## Crystals of space group P3m1: selection by volume per atom

Task: find which of 11 crystals of space group P3m1 has a volume per atom of 24.2 Å³, within 0.6 Å³. The volume per atom is calculated for one candidate at a time with r2SCAN+rVV10 in the unnamed plane-wave code.

For guidance, the mean atomic mass of each candidate is known and tabulated here.

\begin{tabular}{lr}
\hline
candidate & mean atomic mass (u) \\
\hline
Si3SnO8 & 28 \\
Ti2TeSe2S & 69 \\
AlIn2N3 & 50 \\
Sn3TeSeS & 99 \\
Al4Ga2Sb3N3 & 55 \\
TaSi3Ge2C2 & 54 \\
Sb2TeSe & 113 \\
HfPtTe2Se2 & 131 \\
SiPbC2 & 65 \\
ReW3Te4Se4 & 130 \\
HgPbS2 & 118 \\
\hline
\end{tabular}

In earlier results for crystals of space group P3m1, mean atomic masses and volumes per atom mostly moved in the same direction: a higher mean atomic mass, a larger volume per atom. This trend guides the selection here.

Al4Ga2Sb3N3 is calculated first and gives 17.5 Å³. Since the result is below target, Sn3TeSeS is chosen for its higher mean atomic mass of 99 u. It gives 27.7 Å³. This is too high, so a crystal with a lower mean atomic mass is next: Ti2TeSe2S, with 69 u. It gives 22.7 Å³. Result of three runs: the target of 24.2 Å³ was not reached. According to the data collected and the rule used to choose candidates, the wanted crystal should have its mean atomic mass between 69 u and 99 u. No untried candidate lies in that interval. The nearest value was 22.7 Å³, for Ti2TeSe2S.